Question: at which share of Se replaced by S does the volume per atom of Se (P3_221) reach 23.70 Å³, within 0.09 Å³? Answered with PET-OMat-S+D3(BJ) calculations in UPET. The available settings are 0, 33.3, 66.7, 83.3 and 100 %, and no runs can be made at other values.

Initial setting 33.3 % gives 24.42 Å³. The value is above the target, and the direction is not yet known. Second run at 83.3 % gives 23.45 Å³. The last two points put the target near 70 % on a straight line. Run at 66.7 %, the nearest available, gives 23.68 Å³. This meets the target within the tolerance, and no further runs are needed.

Each run from the text above is listed below in the sequence in which it was done.

| share replaced (%) | volume per atom (Å³) |
|---|---|
| 33.3 | 24.42 |
| 83.3 | 23.45 |
| 66.7 | 23.68 |